At what pressure does the mean nearest-neighbour distance of BaBr2 (Pnma) reach 3.124 Å, to within 0.010 Å? Calculations with PBEsol in VASP 6.6.1 answer the question. Only certain settings are open to the calculations here, namely 0, 2, 4 and 8 GPa.

The first run, at 0 GPa, gives 3.237 Å. Because pressure usually brings the atoms closer together, a value that is too high points towards 2 GPa. Running that setting yields 3.185 Å. A linear estimate from the last two runs points to roughly 4.3 GPa, so the next run is at 4 GPa, the nearest available, giving 3.142 Å. The last step went the right way but not far enough, so the next run is at 8 GPa, further on. It gives 3.093 Å. No available setting hits the target. The neighbouring settings 4 GPa and 8 GPa bracket 3.124 Å, yet both miss it by more than the tolerance allows. The nearest result comes from 4 GPa, with 3.142 Å. Interpolating linearly between them puts the target at roughly 5.5 GPa.

Below, the runs are listed one by one, in the same order as they were performed.

| pressure (GPa) | mean nearest-neighbour distance (Å) |
|---|---|
| 0 | 3.237 |
| 2 | 3.185 |
| 4 | 3.142 |
| 8 | 3.093 |